# Setting the volume per atom of LiInO2 (P4/mmm) by pressure

The target is a volume per atom of 9.483 Å³ for LiInO2 (P4/mmm), within 0.060 Å³. To find the pressure that gives it, runs with rev-vdW-DF2 in Quantum ESPRESSO were made. Runs are restricted to 0, 5, 10, 15 and 20 GPa, and no intermediate settings can be computed.

The first run, at 0 GPa, gives 10.384 Å³.

So far the value is too high. Since pressure lowers the volume per atom, the next setting lies on the side that corrects this, and 5 GPa gives 10.033 Å³.

The last two runs, joined by a straight line, point to about 12.8 GPa. Taking the nearest setting, 15 GPa, gives 9.479 Å³.

That is close enough to 9.483 Å³, so the search stops after three runs.